Finding the pressure that gives ZnHgTeS (R3m) a chosen mean nearest-neighbour distance

Here we look for the pressure at which the mean nearest-neighbour distance of ZnHgTeS (R3m) equals 2.422 Å, within 0.004 Å, based on Stillinger-Weber calculations in LAMMPS 22 Jul 2025. Runs are available only at the following settings: 0, 2, 4, 6 and 8 GPa.

The search starts at 0 GPa, which gives 2.475 Å. Going to 4 GPa is the natural next step, because the value is too high and pressure usually brings the atoms closer together. The run at 4 GPa gives 2.435 Å. A straight line through the last two runs reaches the target at about 5.3 GPa. The nearest available setting is 6 GPa, which gives 2.419 Å. That is within the tolerance, so the search ends here.

The table below lists all of these runs in the order in which they were made.

```
pressure (GPa)  mean nearest-neighbour distance (Å)
0                                             2.475
4                                             2.435
6                                             2.419
```